Question: which of the 11 crystals that contain copper has a maximum zone-centre phonon frequency without LO shift of 250 cm⁻¹, within 20 cm⁻¹? The maximum zone-centre phonon frequency without LO shift is calculated with PBEsol in the unnamed code, one candidate at a time.

Candidates and their known mean atomic mass:

```json
[
  {"candidate": "InNiCu", "structure": "I4mm", "mean atomic mass (u)": 79.0},
  {"candidate": "Cs2CuAgO2", "structure": "C2/m", "mean atomic mass (u)": 78.2},
  {"candidate": "Al3CoCu", "structure": "P3m1", "mean atomic mass (u)": 40.7},
  {"candidate": "Al3Cu2Ag", "structure": "P4/mmm", "mean atomic mass (u)": 52.7},
  {"candidate": "In2CoCu", "structure": "Heusler", "mean atomic mass (u)": 88.0},
  {"candidate": "CuAg", "structure": "WC type", "mean atomic mass (u)": 85.7},
  {"candidate": "Ba2Cu3O5", "structure": "Cmmm", "mean atomic mass (u)": 54.5},
  {"candidate": "AlCuTe2", "structure": "I-42d", "mean atomic mass (u)": 86.4},
  {"candidate": "TiAl2Cu", "structure": "P-6m2", "mean atomic mass (u)": 41.3},
  {"candidate": "Cu7Pd", "structure": "Fm-3m", "mean atomic mass (u)": 68.9},
  {"candidate": "AlGaCu2O4", "structure": "P-3m1", "mean atomic mass (u)": 36.0}
]
```

Earlier results for crystals that contain copper show that those with a higher mean atomic mass mostly have a lower maximum zone-centre phonon frequency without LO shift. This guides the choice among the candidates.

Starting with Ba2Cu3O5, the maximum zone-centre phonon frequency without LO shift comes out as 567 cm⁻¹. The result exceeds the target. Next: AlCuTe2, whose mean atomic mass is higher (86.4 u). Result: 315 cm⁻¹. Since the last result is too high, the next candidate has a higher mean atomic mass: In2CoCu, at 88.0 u, giving 173 cm⁻¹. Result: no crystal found. From the results so far and the rule that guided the search, the wanted crystal should have a mean atomic mass between 86.4 u and 88.0 u. No untried candidate lies in this interval. Closest result: AlCuTe2, with 315 cm⁻¹.